At which share of B replaced by Al does the shear modulus of BP (zinc blende) come to 76.75 GPa, within 6.00 GPa? We answer this with PBEsol calculations in VASP. The workflow supports runs at 0, 33.3, 66.7 and 100 % and at no other settings.

Our first run is at 66.7 % and gives 61.81 GPa. We are below the target but do not yet know which way to go, so we also run at 33.3 %. That gives 92.76 GPa. No available setting meets the target. The neighbouring settings 33.3 % and 66.7 % bracket 76.75 GPa, yet both miss the tolerance. Of the two, 66.7 % comes closest at 61.81 GPa, and linear interpolation puts the target at about 51 %.